### Screening crystals that contain nitrogen for a wanted band gap

Using rev-vdW-DF2 in Quantum ESPRESSO, we calculate the band gap of 10 crystals that contain nitrogen one by one until one comes within 0.070 eV of 1.775 eV. For each candidate, the formation energy is already known from earlier calculations:

| candidate | formation energy (eV/atom) |
|---|---|
| B3PN2 (R32) | -0.661 |
| GaB5P3N3 (P-6m2) | 0.140 |
| B8AsN7 (Fmm2) | -0.761 |
| InB5PN5 (P3m1) | -0.169 |
| B2SbN3 (P6_3/mcm) | -0.371 |
| Al4B4SbN7 (Pmm2) | -0.424 |
| NaAlBrN (R3m) | -0.206 |
| InB3As2N2 (Pmm2) | 0.359 |
| BSbN2 (Pmma) | 0.251 |
| AlPN2 (C2/m) | -0.608 |

Earlier results for crystals that contain nitrogen show that those with a higher formation energy mostly have a smaller band gap. We use that to pick the next candidate. Starting with GaB5P3N3, we get 0.616 eV. That is too low. The next candidate, Al4B4SbN7, has a lower formation energy (-0.424 eV/atom) and gives 0.000 eV. The result for Al4B4SbN7 moved away from the target, against the rule of thumb, so the formation energy is not all that counts here. We carry on with the search. Since that falls short, we go for a lower formation energy. B8AsN7, with a formation energy of -0.761 eV/atom, gives 1.784 eV. So this crystal matches within the tolerance, and the search stops here.